The aim was to find the pressure at which the change in volume per atom of MgSnH3 (Cmcm) reached -8.4 %, within 0.5 %. Calculations with PBEsol in GPAW were used to answer this. Calculations could be carried out only at 2, 4, 6 and 8 GPa.

A first calculation was made at 8 GPa. The result was -14.1 %. The first run sat at one end of the range of settings and fell short of the target. With settings left on one side only, 4 GPa was chosen next. It gave -8.3 %. This was within the tolerance of the target, and the search ended after two runs. Interpolated between the runs, the setting for exactly -8.4 % was about 4.07 GPa.